Which of the crystals of the Cu3Au type has the wanted maximum zone-centre phonon frequency without LO shift

We look for a crystal with a maximum zone-centre phonon frequency without LO shift of 230.5 cm⁻¹, allowing 4.0 cm⁻¹. There are 11 candidates, all crystals of the Cu3Au type. The calculations use rev-vdW-DF2 in CP2K, one candidate at a time. Earlier calculations provide the volume per atom. The table shows it for each candidate.

```
candidate  volume per atom (Å³)
ZnAg3                    16.789
LaSn3                    28.984
AlIr3                    14.221
TaPd3                    15.402
ZnPt3                    15.005
YSn3                     26.945
YGa3                     19.493
LaPb3                    31.340
ScPd3                    15.799
TaRh3                    14.582
YPd3                     17.284
```

Among crystals of the Cu3Au type, earlier results link volume per atom and maximum zone-centre phonon frequency without LO shift. A larger volume per atom mostly means a lower maximum zone-centre phonon frequency without LO shift. We pick candidates on that basis.

1. The calculation for YGa3 comes first. It gives a maximum zone-centre phonon frequency without LO shift of 193.9 cm⁻¹.
2. Too low. Next is AlIr3, whose volume per atom is smaller (14.221 Å³). The result is 255.7 cm⁻¹.
3. A linear estimate from the last two results gives a volume per atom of about 16.371 Å³. The closest remaining candidate is ZnAg3 (16.789 Å³). Its result is 167.7 cm⁻¹.
4. From the last two results, a straight line points to a volume per atom near 14.956 Å³. ZnPt3 is nearest among the rest, at 15.005 Å³. It gives 191.6 cm⁻¹.
5. This is too low, so we need a smaller volume per atom. TaRh3 has 14.582 Å³. Its result is 227.8 cm⁻¹.

This crystal fits. The search stops here.